## Finding the right strain along [0001] under uniaxial stress for a chosen transverse strain in MgZn2CdO4 (R3m)

The goal is a transverse strain of 0.4 % for MgZn2CdO4 (R3m), give or take 0.1 %. The question is what strain along [0001] under uniaxial stress gets there. We use PBEsol calculations in Quantum ESPRESSO 7.5 to find out. Runs were possible at a fixed set of settings only. These were -2, -1, +1 and +2 %.

At -2 %, the calculation gives 0.7 %.
It is known that a crystal that is stretched in one direction usually shrinks across it. With the value too high, the search turns to -1 %. The result there is 0.4 %.
This is close enough to the target of 0.4 %. The search stops after two runs.